Task: among 11 crystals that contain oxygen, find one with an elastic constant C11 of 362.3 GPa, within 8.0 GPa. I compute one candidate at a time, using SevenNet-0+D3(BJ) in SevenNet 0.13.0.

From previous calculations, the candidates have the following formation energies:

| candidate | structure | formation energy (eV/atom) |
|---|---|---|
| LiTa2AuO6 | R3 | -2.2292 |
| AlInCu2O4 | P-3m1 | -1.5508 |
| ZrAl2PbO6 | P4/mmm | -2.6153 |
| ScIn3O6 | R3 | -2.1558 |
| Ba2TiPbO6 | Fm-3m | -2.5158 |
| Lu2AlGaO6 | R3 | -3.0639 |
| SrTaNO2 | P4mm | -2.4757 |
| NaLiTa2O6 | R3 | -2.7471 |
| Zr3Hf2O10 | R-3m | -3.4698 |
| MgSn5O6 | P4mm | -1.5346 |
| GaInCu2O4 | P-3m1 | -1.2258 |

Earlier results for crystals that contain oxygen show that those with a higher formation energy mostly have a lower elastic constant C11. I use this to choose candidates.

I begin with LiTa2AuO6 and get an elastic constant C11 of 171.9 GPa. Below target. The next choice is Zr3Hf2O10, with a lower formation energy of -3.4698 eV/atom, giving 360.0 GPa. That matches 362.3 GPa, so the search ends here.